**Matching a target shear modulus within crystals of space group Pnnm**

Goal: among 10 crystals of space group Pnnm, find one whose shear modulus is 86 GPa, allowing 6 GPa either way. We run PBEsol in GPAW for one candidate at a time.

From previous calculations, we already know the volume per atom of every candidate. They are listed below.

| candidate | volume per atom (Å³) |
|---|---|
| InS | 22.94 |
| FeSe2 | 15.99 |
| OsAs2 | 16.82 |
| InSe | 25.33 |
| FeP2 | 12.41 |
| LiAuS2 | 18.87 |
| OsP2 | 14.56 |
| OsSe2 | 18.17 |
| FeAs2 | 14.78 |
| RuP2 | 14.32 |

For crystals of space group Pnnm, earlier results suggest that the volume per atom and the shear modulus tend to move in opposite directions: a larger volume per atom mostly means a lower shear modulus. That guides which candidate to try. First up is LiAuS2, with a shear modulus of 11 GPa. Too low, so the next candidate should have a smaller volume per atom. We take OsP2 (14.56 Å³) and get 165 GPa. A linear estimate from the last two results points to a volume per atom of roughly 16.77 Å³. The closest remaining candidate is OsAs2, at 16.82 Å³, which gives 129 GPa. A linear estimate based on the last two results lands at a volume per atom of about 19.52 Å³. The nearest remaining candidate, OsSe2 (18.17 Å³), gives 99 GPa. We stopped here without a match. Going by the results so far and the rule we searched with, the crystal we want should have a volume per atom between 18.17 Å³ and 18.87 Å³, but none of the untried candidates falls in that range. The closest we got was OsSe2, at 99 GPa.